**Selection among crystals of the CsCl type by maximum zone-centre phonon frequency without LO shift**

Among 9 crystals of the CsCl type, we seek one with a maximum zone-centre phonon frequency without LO shift of 132 cm⁻¹ within 4 cm⁻¹. The maximum zone-centre phonon frequency without LO shift is calculated for one candidate at a time with PET-OMAD-S in UPET 0.3.1.

Earlier calculations provide the volume per atom for every candidate, as summarised in the following table.

| candidate | volume per atom (Å³) |
|---|---|
| CaTl | 28.001 |
| GaCo | 11.457 |
| ZrZn | 17.828 |
| GaIr | 13.761 |
| GaRh | 13.335 |
| YCd | 25.103 |
| LuMg | 24.583 |
| CuPd | 12.985 |
| ScPt | 17.300 |

The choice of the next candidate is informed by earlier results for crystals of the CsCl type, in which the maximum zone-centre phonon frequency without LO shift tends to be lower where the volume per atom is larger.

The initial candidate, GaCo, returns a maximum zone-centre phonon frequency without LO shift of 237 cm⁻¹.

The result being too high, the search proceeds to CaTl, whose volume per atom of 28.001 Å³ is larger. It returns 132 cm⁻¹.

This crystal is therefore the one sought, and the search ends after two runs.